For Ga3In3AsP5 (Cm), the share of Ga replaced by Al is sought at which the band gap comes to 1.47 eV, with a tolerance of 0.04 eV. Each run uses SCAN as implemented in VASP 6.6.1. Structural relaxation preceded the calculations and was carried out with PBE. The available runs are restricted to the settings 0, 33.3, 66.7, 83.3 and 100 %.

At 33.3 %, the first run yields 1.04 eV. This is below the target, and a single run does not show in which direction to move. A second run is therefore made at 0 %. It gives 0.77 eV. The last two results, joined by a straight line, reach the target at roughly 86 %. At 83.3 %, the nearest available setting, the result is 1.46 eV. This meets the target within the tolerance, and the search is concluded.